Screening crystals that contain platinum by density of states near the Fermi level

Looking among 10 crystals that contain platinum for a density of states near the Fermi level of 0.347 states/eV per atom within 0.040 states/eV per atom. Density of states near the Fermi level is calculated for one candidate at a time, with PBEsol in PySCF. All structures had been relaxed with PBE before these calculations. Mean atomic mass is known for all candidates and listed here:

| candidate | mean atomic mass (u) |
|---|---|
| Al2CoPt (Heusler) | 77 |
| NiPtRu2 (P-6m2) | 114 |
| GdAgHgPt (F-43m) | 165 |
| GdCdHgPt (F-43m) | 166 |
| TaPtRu2 (Heusler) | 145 |
| PtSn2 (fluorite) | 144 |
| LaPtGe (I4_1md) | 136 |
| Al2PtIr (P4/mmm) | 110 |
| PdPtSiGe (Pmn2_1) | 101 |
| Cu2Pt (P-3m1) | 107 |

Earlier results for crystals that contain platinum show that those with a higher mean atomic mass mostly have a higher density of states near the Fermi level. This guides the choice. TaPtRu2 first: 1.359 states/eV per atom. The result is too high, so Al2CoPt follows, its mean atomic mass lower at 77 u. Result 0.278 states/eV per atom. The value lies below the target, and a candidate with a higher mean atomic mass is taken: PdPtSiGe (101 u), which gives 0.244 states/eV per atom. The result for PdPtSiGe goes the wrong way. Mean atomic mass does not decide everything. Search goes on. Since the value falls short of the target, Cu2Pt follows, with a higher mean atomic mass of 107 u. It yields 0.369 states/eV per atom. This crystal meets the target of 0.347 states/eV per atom within tolerance. Search ends.